## Choosing the thickness of a film with (100) faces for a wanted net spin moment per atom of FeCo8 (I4/mmm)

Target: a net spin moment per atom of 1.73 μB for FeCo8 (I4/mmm), within 0.01 μB. The thickness of a film with (100) faces is varied in PBEsol runs with VASP. Calculations can be done at 3.7, 7.4, 11.1 and 14.8 Å and at no other settings.

First run at 11.1 Å: 1.75 μB. This is above the target. With a single run the direction is unclear, so 14.8 Å is tried next: 1.73 μB. The result is within tolerance, which ends the search after two runs.